At which share of K replaced by Rb does K2SeBr6 (I4/mmm) have a mean nearest-neighbour distance of 2.8763 Å, within 0.0010 Å? This is determined with PBE calculations in VASP 6.6.1. Calculations can be set up at 0, 25, 50, 75 and 100 % and at no other settings.

Run 1 is at 50 %: 2.8712 Å. This is too low, and one run does not show which direction raises it. A second run at 0 % gives 2.8619 Å. A linear estimate from the last two runs puts the target at about 77 %. The run at 75 %, the closest setting, gives 2.8731 Å. From a straight line through the last two points, the target lies near 96 %. At 100 %, the nearest setting, the result is 2.8800 Å. Look at 75 % and 100 %. No other setting lies between them. The target of 2.8763 Å falls between their results. But both results miss the tolerance. So the search ends with 75 % as the closest, at 2.8731 Å. Drawing a straight line between the two results gives about 87 %.

Below, the runs appear in the order in which they were made, with their results.

```
share replaced (%)	mean nearest-neighbour distance (Å)
50	2.8712
0	2.8619
75	2.8731
100	2.8800
```